Searching among crystals that contain oxygen for a chosen elastic constant C33

The aim is to find which of 10 crystals that contain oxygen has an elastic constant C33 of 107 GPa, within 9 GPa. The elastic constant C33 is calculated with MACE-MPA-0 in MACE, one candidate at a time.

Earlier calculations provide the formation energy for every candidate. These values are collected in the following table.

```json
[
  {"candidate": "TiSbO3 (R3m)", "formation energy (eV/atom)": -2.14},
  {"candidate": "TiO2 (I4_1/amd)", "formation energy (eV/atom)": -3.21},
  {"candidate": "ScNbO2 (R-3m)", "formation energy (eV/atom)": -2.38},
  {"candidate": "Zr2HfNb2O10 (R-3m)", "formation energy (eV/atom)": -3.09},
  {"candidate": "HfPbO3 (P4/mbm)", "formation energy (eV/atom)": -2.72},
  {"candidate": "MgAg2SiO4 (I-4)", "formation energy (eV/atom)": -1.88},
  {"candidate": "NaLu2CuO4 (I-4m2)", "formation energy (eV/atom)": -2.71},
  {"candidate": "SrLi2MgAsPO8 (P3)", "formation energy (eV/atom)": -2.49},
  {"candidate": "Li2TlCuO2 (I4mm)", "formation energy (eV/atom)": -1.25},
  {"candidate": "LaTi2AuO6 (P4/mmm)", "formation energy (eV/atom)": -2.73}
]
```

The search is guided by a trend seen in earlier results for crystals that contain oxygen, where a higher formation energy mostly comes with a lower elastic constant C33. For Li2TlCuO2, the first candidate, the result is 70 GPa. The value is below the target. The next candidate therefore has a lower formation energy: TiSbO3, at -2.14 eV/atom, gives 131 GPa. A straight line through the last two results puts the target at a formation energy of about -1.79 eV/atom. Of the candidates left, MgAg2SiO4 (-1.88 eV/atom) comes nearest, and it gave 107 GPa. This crystal is therefore the one that was looked for, and the search ends here.